**Finding the right minimum direct gap among crystals that contain sulfur**

To find which of 12 crystals that contain sulfur reached a minimum direct gap of 0.445 eV, within 0.040 eV, candidates were calculated singly with PBE+D3 in PySCF. All crystal structures had been relaxed beforehand using PBE+D3(BJ).

For each candidate, the mean atomic mass was known beforehand:

```
candidate	mean atomic mass (u)
Ga2SeS (P3m1)	62.6
GaInS2 (P-6m2)	62.2
SnS2 (P6_3mc)	60.9
Bi3SbS6 (R3m)	94.1
GaInS2 (Pm)	62.2
HgSnS3 (R-3)	83.1
Ga4SeS3 (P3m1)	56.8
InS (P6_3/mmc)	73.4
In2SeS (P3m1)	85.2
In2SeS (P-3m1)	85.2
SnS2 (CdI2 type)	60.9
Al2SeS (P3m1)	41.2
```

Among crystals that contain sulfur, a higher mean atomic mass had mostly gone together with a smaller minimum direct gap in earlier results. The search made use of this. The calculation for HgSnS3, the first candidate, gave 0.605 eV. Since the value was above the target, In2SeS (P3m1) was tried next, with a higher mean atomic mass of 85.2 u. The result was 0.494 eV. Too high, and the search moved to a higher mean atomic mass, choosing Bi3SbS6 (94.1 u), which gave 0.452 eV. The match was close enough to 0.445 eV, and the search among the crystals ended with this one.